At what strain along [001] under uniaxial stress does the mean nearest-neighbour distance of ZrHfSe4 (I-4m2) reach 2.6573 Å, within 0.0005 Å? Calculations with PBE in CP2K answer the question. Runs were possible at a fixed set of values, namely -3, -1.5, 0, +1.5 and +3 %.

We start at -1.5 %. The result is 2.6539 Å. A known effect guides the next step: stretching a crystal usually moves its atoms apart. The value so far is too low. So the search moves to +1.5 %. That run gives 2.6572 Å. This meets the target closely enough, and the search ends.